Question: which of 15 crystals of space group P-3m1 has a density of 5.9 g/cm³, within 0.3 g/cm³? The density is calculated with rev-vdW-DF2 in VASP, one candidate at a time.

The mean atomic mass is known for all candidates and is given here.

| candidate | mean atomic mass (u) |
|---|---|
| Bi4P2Se3 | 126.1 |
| NbWSe4 | 98.8 |
| Tl2HgC2 | 126.7 |
| HfMo2Se6 | 93.8 |
| Ge2Sb2S5 | 61.0 |
| PtSn2Se2S4 | 79.9 |
| Sc2Ge2O5 | 35.0 |
| B2SbN3 | 30.9 |
| Hf2TiTe6 | 130.0 |
| In4Se3S | 91.0 |
| Tl2PbC2 | 128.0 |
| Sn3Te2Se | 115.1 |
| PtSn3Se8 | 98.6 |
| Ge2Bi2Te5 | 133.5 |
| ZrSeS | 67.4 |

Among crystals of space group P-3m1, those with a higher mean atomic mass mostly have a higher density. The search uses this. The search starts with Ge2Bi2Te5. The result is 7.1 g/cm³. The result is above the target. Sn3Te2Se has a lower mean atomic mass (115.1 u) and is tried next. It gives 6.3 g/cm³. The last two results, joined by a straight line, point to a mean atomic mass of about 105.9 u. NbWSe4, at 98.8 u, is the closest left. It gives 7.7 g/cm³. For NbWSe4, the value moved the wrong way. The mean atomic mass is not the only factor. The search goes on. We need to come down, so we try ZrSeS, whose mean atomic mass of 67.4 u is lower. The calculation gives 4.7 g/cm³. By a straight line through the two latest results, the target lies near a mean atomic mass of 80.0 u. PtSn2Se2S4 is closest among the rest, at 79.9 u, and gives 6.0 g/cm³. This is the one that was looked for, with the target of 5.9 g/cm³ met.